Using GPAW at the r2SCAN level, we search for the share of S replaced by Se that brings the lattice parameter b of Na3BS3 (C2/c) to 6.85 Å within 0.01 Å. Runs are available at 0, 33.3, 66.7, 83.3 and 100 % and at no intermediate values.

The first run, at 100 %, gives 6.92 Å. Here the first setting, taken from one end of the range, gave too high a result. Consequently, the search moves to 83.3 %, which gives 6.88 Å. A straight line through the last two runs reaches the target near 71 %. The nearest available setting, 66.7 %, gives 6.85 Å. This value is within the tolerance, and the search stops here after three runs.